## Finding the biaxial strain in the (0001) plane at which InAg (P-3m1) reaches a target mean nearest-neighbour distance

At what biaxial strain in the (0001) plane is the mean nearest-neighbour distance of InAg (P-3m1) 2.9017 Å, to within 0.0010 Å? We find out with r2SCAN calculations in the unnamed plane-wave code. Runs are possible only at 0, +1, +2 and +3 %.

At 0 %, the first result is 2.9151 Å. The first run uses the setting at one end of the range and gives a value that is too high. Only settings on one side remain, so +1 % comes next. It gives 2.9015 Å. This lies within the tolerance, so the search ends after two runs.